**Screening of crystals that contain lanthanum for a wanted Young's modulus**

To identify which of 8 crystals that contain lanthanum reaches a Young's modulus of 40.19 GPa, within 7.00 GPa, the candidates are calculated in turn with r2SCAN+rVV10 in the unnamed code. The table below lists the formation energy of the candidates as known from earlier calculations.

| candidate | structure | formation energy (eV/atom) |
|---|---|---|
| LaBiI2O2 | P4mm | −2.2154 |
| LaBiTe2O | P4/nmm | −1.7377 |
| LaYI2O2 | Imma | −3.2049 |
| LaLuZr2O7 | Imma | −3.8060 |
| Ba2LaNbO6 | C2/m | −3.3591 |
| La2Zr2O7 | Fd-3m | −3.8572 |
| LaYGeI2 | P2/m | −1.6262 |
| La2MnCdO6 | R-3 | −2.8495 |

For crystals that contain lanthanum, a higher formation energy has mostly been found together with a lower Young's modulus. The next candidate is chosen on this basis. The search starts with La2Zr2O7, giving 231.13 GPa. Too high a value is obtained, so the search moves to a higher formation energy. For LaBiTe2O, with −1.7377 eV/atom, the result is 50.96 GPa. As the value is too high, LaYGeI2 is calculated next, its formation energy being higher at −1.6262 eV/atom. The result is 38.75 GPa. The target is met by this crystal, so no further candidates are examined.